Finding a chosen density among crystals that contain scandium

Here the question is which of 11 crystals that contain scandium gives a density of 7.6 g/cm³. A deviation of 0.1 g/cm³ is allowed. The density is calculated candidate by candidate, using PBE in VASP 6.6.1. The mean atomic mass is already available for all candidates. The table gives it.

```
candidate,structure,mean atomic mass (u)
ScInO3,R32,41.6
Sc3CuAu2Si3,Amm2,75.2
YScGa2N4,R3m,41.2
Sc2InBN4,Cm,33.9
La5ScO9,R3,58.9
ScInGeTe4,Cccm,106.1
LiScBi2O7,C2,52.9
Sc3V3Tl2C2,P-4m2,72.0
ScAgF4,R-3m,38.1
ScAlBi2,R-3m,122.5
MgSc3Ag4,Im-3m,73.8
```

For crystals that contain scandium, earlier results link two properties. When the mean atomic mass is higher, the density is mostly higher. The search follows this trend.

First comes MgSc3Ag4. Its result is 6.1 g/cm³.

The result is below the target. A crystal with a higher mean atomic mass is needed. ScInGeTe4 has a mean atomic mass of 106.1 u, and it gives 5.7 g/cm³.

This step went the wrong way. ScInGeTe4 was chosen for its mean atomic mass, but the result moved away. The mean atomic mass alone does not decide. The search continues. We are below the target and move to a higher mean atomic mass: ScAlBi2, at 122.5 u, yields 7.5 g/cm³.

This crystal meets the target of 7.6 g/cm³. The search is complete.